We look for the share of Ga replaced by Al at which Ga3In3Se4S2 (Cm) has a lattice parameter b of 3.824 Å, within 0.002 Å. The runs use PBE+D3(BJ) in SIESTA. The available settings are 0, 33.3, 66.7 and 100 %. No other settings can be run.

The first run, at 33.3 %, gives 3.850 Å.

That is too high. We need a second point to see the trend and choose 66.7 %. The result is 3.836 Å.

A linear estimate from the last two runs points to about 95 %. We run the nearest setting, 100 %, and get 3.825 Å.

That matches 3.824 Å within the tolerance, and the search is done.